Searching films with (11-20) faces that contain carbon for a given electron affinity

The task is to find, among 9 films with (11-20) faces that contain carbon, one whose electron affinity is 4.204 eV within 0.100 eV. The electron affinity comes from PBEsol calculations in Quantum ESPRESSO 7.5, run for one candidate at a time.

The band gap of each candidate is already known from earlier calculations:

\begin{tabular}{lrrr}
\hline
candidate & crystal structure & film & band gap (eV) \\
\hline
In2CO(11-20) & P-6m2 & 3.9 Å & 0.21 \\
GeSn2C(11-20) & R3m & 5.8 Å & 0.17 \\
K2PtC2(11-20) & – & 10 Å, K at the surface & 0.60 \\
Rb2PdC2(11-20) & P-3m1 & 5.3 Å & 1.02 \\
Cs4CuRhC4(11-20) & P-3m1 & 5.6 Å & 0.63 \\
Si3Ge2C(11-20) & P3m1 & 3.6 Å & 0.53 \\
SiGePbC(11-20) & R3m & 3.8 Å & 0.81 \\
VGaC2(11-20) & P6\_3mc & 8.2 Å & 0.39 \\
Rb3Sr3Se2C3O7F3(11-20) & – & 8 Å, Se at the surface & 2.79 \\
\hline
\end{tabular}

In earlier results for films with (11-20) faces that contain carbon, the band gap and the electron affinity mostly move in opposite directions. A larger band gap therefore points to a smaller electron affinity, and that guides the choice.

1. The first candidate is Rb3Sr3Se2C3O7F3(11-20), with an electron affinity of 2.249 eV.
2. Since the value falls short, a candidate with a smaller band gap comes next. That is Rb2PdC2(11-20) (1.02 eV), which gives 0.608 eV.
3. The value for Rb2PdC2(11-20) went away from the target despite its band gap, so that property alone does not settle it. The search goes on from here. To bring the value up, the next candidate has a smaller band gap: GeSn2C(11-20) (0.17 eV). The result is 4.212 eV.

This is close enough to 4.204 eV, and the search ends here after three runs.